Which of 11 crystals of four elements has a band gap of 2.725 eV, within 0.200 eV? The band gap is calculated for one candidate at a time with HSE06 in VASP 6.6.1. Before these calculations, the crystal structures had been relaxed with PBEsol. For every candidate, the mean atomic mass is known in advance:

```
candidate     structure  mean atomic mass (u)
ScTaPb2O6          Amm2                 73.63
ScAl4GaN6            Cm                 25.55
BeCdSeS             R3m                 58.11
Gd4BiSbC4        P4/mmm                100.78
K4Zn3CdO6            P1                 40.07
Sr2LaBiO6        P4/mmm                 61.91
CsK3SeS5             Cm                 48.95
TaNbCrN3           P3m1                 61.31
K3LiCr2O8         P-3m1                 25.44
MgCdTeS             R3m                 74.09
Ca6As2Br3Cl3       Pmmm                 52.60
```

The choice of candidate follows a pattern seen earlier for crystals of four elements. Where the mean atomic mass is higher, the band gap is mostly smaller.

1. The first candidate is MgCdTeS, with a band gap of 1.583 eV.
2. The result is below the target. We turn to TaNbCrN3, whose mean atomic mass is lower at 61.31 u, and obtain 0.000 eV.
3. For TaNbCrN3 the value went the wrong way, although the rule of thumb suggested otherwise. The mean atomic mass alone does not decide the outcome. Since the value falls short of the target, ScAl4GaN6 follows, with a lower mean atomic mass of 25.55 u. It yields 4.788 eV.
4. Based on a straight line through the last two values, the target lies at a mean atomic mass of approximately 40.96 u. The closest candidate not yet calculated is K4Zn3CdO6, at 40.07 u, and its result is 2.732 eV.

This crystal is therefore the one sought, and the search ends after four runs.